Finding the strain along [100] under uniaxial stress at which Ni3Ag3Sn2 (Pm) reaches a given uniaxial stress

Our task is to locate the strain along [100] under uniaxial stress that brings the uniaxial stress of Ni3Ag3Sn2 (Pm) to 1.2 GPa, within 0.1 GPa, by means of PBEsol calculations in VASP. Calculations are available only at the following settings: -1.6, -0.8, +0.8 and +1.6 %.

The first run, at -0.8 %, gives -0.6 GPa. As the value found so far is too low and more stretching needs more tensile stress, the search continues with +0.8 %. The result at this setting is 0.6 GPa. A linear estimate from the last two results places the target near +1.60 %. We therefore run at +1.6 %, the nearest setting available, and obtain 1.2 GPa. The result therefore meets the target within the tolerance. In total, three runs were needed.